**Searching films with (11-20) faces that contain oxygen for a target ionisation energy**

Among 10 films with (11-20) faces that contain oxygen, we seek one whose ionisation energy is 3.85 eV within 0.10 eV, calculating candidates one by one with PBE in GPAW 26.7.0. For each candidate, the mean nearest-neighbour distance is known from earlier calculations and appears in the following table.

| candidate | crystal structure | film | mean nearest-neighbour distance (Å) |
|---|---|---|---|
| CrAuO2(11-20) | R-3m | 7.6 Å | 1.986 |
| MnZnSO(11-20) | P3m1 | 3.6 Å | 2.004 |
| PbAs2O6(11-20) | P-31m | 7.5 Å | 1.870 |
| LaTiTaO6(11-20) | P312 | 10.5 Å | 1.967 |
| MgSiO3(11-20) | R3c | 9.8 Å | 1.752 |
| Na2TaNbO6(11-20) | R-3 | 8.3 Å | 1.996 |
| Al2CuAgO4(11-20) | P-6m2 | 5.8 Å | 1.856 |
| RbClO3(11-20) | R3m | 6.1 Å | 1.799 |
| Ba2SO(11-20) | P3m1 | 6.9 Å | 2.605 |
| ZnO(11-20) | wurtzite | 9.9 Å | 1.947 |

The choice is guided by earlier results for films with (11-20) faces that contain oxygen: in these, a larger mean nearest-neighbour distance mostly comes with a lower ionisation energy.

1. The search opens with Na2TaNbO6(11-20), at 6.41 eV.
2. Since the result exceeds the target, the next choice is Ba2SO(11-20), whose mean nearest-neighbour distance of 2.605 Å is larger. It yields 3.79 eV.

This crystal is the one sought, which ends the search after two runs.